Searching crystals that contain selenium for a given minimum direct gap

Task: among 14 crystals that contain selenium, identify one whose minimum direct gap is 1.583 eV to within 0.070 eV. The minimum direct gap is obtained with r2SCAN+D3(BJ) calculations in the unnamed plane-wave code, one crystal at a time.

We begin with the mean nearest-neighbour distance of each candidate, known from earlier calculations.

| candidate | mean nearest-neighbour distance (Å) |
|---|---|
| SbSe2 (C2/m) | 2.5203 |
| ZrSeS (C2/m) | 2.5962 |
| MoTeSe (P-6m2) | 2.6241 |
| ScSiSe3 (R-3) | 2.3660 |
| SiSe2 (Ibam) | 2.2808 |
| Zr2Hf3Se7S3 (P3m1) | 2.6340 |
| In2Se3 (Pnma) | 2.5918 |
| Mg6Se5S (R3) | 2.5112 |
| AlPSe2S2 (C2) | 2.1446 |
| Ga4Te3Se (Pm) | 2.5164 |
| Ag2SnSeS2 (Cmc2_1) | 2.4554 |
| In4Se3S (P3m1) | 2.6130 |
| H16Se2C11 (P-1) | 1.1874 |
| ScInSe3 (P3m1) | 2.5835 |

In earlier results for crystals that contain selenium, the mean nearest-neighbour distance and minimum direct gap mostly move in opposite directions, a larger mean nearest-neighbour distance going with a smaller minimum direct gap. This shapes the choice.

We begin with Zr2Hf3Se7S3, which gives 1.324 eV.

Below target, so the next candidate has a smaller mean nearest-neighbour distance. This is Mg6Se5S, at 2.5112 Å, giving 3.501 eV.

From the last two results, a straight line places the target at about 2.6194 Å in mean nearest-neighbour distance. We take MoTeSe (2.6241 Å) and obtain 0.537 eV.

Linearly, the target corresponds to a mean nearest-neighbour distance of about 2.5843 Å. Among the remaining crystals, ScInSe3, with 2.5835 Å, is nearest. It gives 1.553 eV.

The result agrees with the target of 1.583 eV within the tolerance, so this is the crystal sought.